Crystals that contain europium: screening for a target maximum zone-centre phonon frequency without LO shift

Of 11 crystals that contain europium, the one whose maximum zone-centre phonon frequency without LO shift equals 390.03 cm⁻¹ to within 30.00 cm⁻¹ is to be identified. Calculations are done singly, with SevenNet-0 using SevenNet 0.13.0.

The table below lists the mean nearest-neighbour distance of the candidates, taken from previous calculations.

| candidate | structure | mean nearest-neighbour distance (Å) |
|---|---|---|
| EuHfAgWO6 | F-43m | 2.18 |
| Eu2SeO | R-3m | 2.74 |
| SrEuSe2 | P4/mmm | 3.12 |
| LiEuHfWO6 | F-43m | 2.18 |
| EuPbTe2 | R-3m | 3.29 |
| EuZrS2F2 | P4mm | 2.51 |
| SrEuNF | R3m | 2.56 |
| Sr3EuSi8 | R32 | 2.66 |
| EuAlGa3 | I4mm | 2.71 |
| EuFe2AsP | I4mm | 2.41 |
| EuPdPtAs2 | P4/nmm | 2.67 |

For crystals that contain europium, previous results indicate that the maximum zone-centre phonon frequency without LO shift is mostly lower when the mean nearest-neighbour distance is larger. This is used to order the candidates. First, EuZrS2F2 was calculated, giving 347.98 cm⁻¹. The value lies below the target. The next calculation was for EuFe2AsP, which has a smaller mean nearest-neighbour distance (2.41 Å), and the result was 376.69 cm⁻¹. The result matches the target of 390.03 cm⁻¹, so this is the crystal that was looked for. The search took two runs.